This section searches 12 crystals that contain sulfur for one whose band gap is 2.37 eV, within 0.07 eV. Each candidate is calculated separately with PBE0 in VASP 6.6.1. Structural relaxation preceded these calculations and was performed with PBEsol.

The following table gives the known mean atomic mass of every candidate.

| candidate | structure | mean atomic mass (u) |
|---|---|---|
| BaS | rock salt | 85 |
| MgAl2Se2S2 | I4_1md | 43 |
| ZnGa2S4 | Ama2 | 48 |
| LuCuS2 | P3m1 | 76 |
| Cd6Te3Se2S | P3m1 | 104 |
| Al2Ga2Se3S3 | Cm | 53 |
| ZrHfSi2S8 | I-4m2 | 49 |
| Cd6TeS5 | P31m | 80 |
| Zn4TeSe2S | P3m1 | 72 |
| MgPbSeS | R3m | 86 |
| CdPb3S4 | R-3m | 108 |
| BaCu2S2 | I4/mmm | 66 |

Among crystals that contain sulfur, earlier calculations indicate that those with a higher mean atomic mass generally have a smaller band gap, and the selection was made on this basis.

1. Starting with CdPb3S4, the calculated value is 1.63 eV.
2. Since the result is too low, MgPbSeS is chosen next for its lower mean atomic mass of 86 u. Its calculated value is 1.89 eV.
3. A straight line through the last two results puts the target at a mean atomic mass of about 45 u. Of the remaining candidates, MgAl2Se2S2 comes nearest, with 43 u, and gives 3.35 eV.
4. The straight line through the two latest results indicates a mean atomic mass of about 72 u. Among those left, Zn4TeSe2S, at 72 u, is nearest. It yields 2.12 eV.
5. From the last two results, a linear estimate gives a mean atomic mass of roughly 66 u. The nearest remaining candidate, BaCu2S2, has 66 u and gives 2.01 eV.
6. Contrary to the rule of thumb, BaCu2S2 gives a value further from the target. The mean atomic mass is therefore not the sole factor, and the search goes on. Since the result is too low, Al2Ga2Se3S3 is chosen next for its lower mean atomic mass of 53 u. Its calculated value is 2.35 eV.

With a value of 2.35 eV, Al2Ga2Se3S3 meets the target of 2.37 eV. The search required six runs.